The task was to identify, among 11 crystals of four elements, a crystal with a minimum direct gap of 3.651 eV ± 0.100 eV. I calculated candidates one by one using GLLB-SC in GPAW 26.7.0. The geometries come from a prior relaxation with rev-vdW-DF2.

The candidates and their known mean atomic mass are as follows.

| candidate | mean atomic mass (u) |
|---|---|
| PtSnSe3S (Pm) | 97.13 |
| GaInBr2Cl2 (C2/m) | 69.21 |
| MgGeSn2O4 (Cm) | 49.79 |
| GeBi2Sb2S7 (P-3m1) | 79.88 |
| GeSnBi4Se8 (C2/m) | 118.50 |
| GeSnBi4Te8 (C2/m) | 146.29 |
| GeSnSb4Te8 (C2/m) | 121.37 |
| TiSn2SeS5 (P3m1) | 58.28 |
| WMoTe2Se2 (Cm) | 115.49 |
| GeSnBi4S8 (C2/m) | 91.70 |
| GeBi2Sb2Te7 (P3m1) | 135.61 |

I guide the choice by a trend seen in earlier results for crystals of four elements: those with a higher mean atomic mass mostly have a smaller minimum direct gap.

Starting candidate: WMoTe2Se2, result 1.365 eV. Since the value falls short of the target, I took MgGeSn2O4, whose mean atomic mass is lower at 49.79 u. The result was 3.605 eV. For MgGeSn2O4 I obtained 3.605 eV, which meets the target. In total I needed two runs.